## Progress on adjusting strain along [100] under uniaxial stress to bring the Drude plasma energy of Sn (I4_1/amd) to a target value

The question for Sn (I4_1/amd) is at which strain along [100] under uniaxial stress its Drude plasma energy reaches 9.196 eV, within 0.010 eV. We answer it with PBEsol calculations in the unnamed plane-wave code. Only the settings -3.6, -2.4, -1.2 and 0 % are available for runs.

The search begins at 0 %, with a result of 9.122 eV. The first run already used the setting at the end of the range, and its value came out too low. Only settings on one side remain, so the next run used -1.2 %, which gave 9.175 eV. Since the last step did not go far enough, the next setting is -3.6 %, further in the same direction, with a result of 9.408 eV. We now know the target falls between -3.6 % and -1.2 %. The run at -2.4 %, inside that range, gives 9.233 eV. We stopped here with no setting inside the tolerance. The results for -2.4 % and -1.2 %, two neighbouring settings, lie on either side of 9.196 eV. The closest is -1.2 % with 9.175 eV, and a straight line between the two points reaches the target near -1.6 %.

The following table gives every run from this report, listed in the order in which it was done.

| strain (%) | Drude plasma energy (eV) |
|---|---|
| 0 | 9.122 |
| -1.2 | 9.175 |
| -3.6 | 9.408 |
| -2.4 | 9.233 |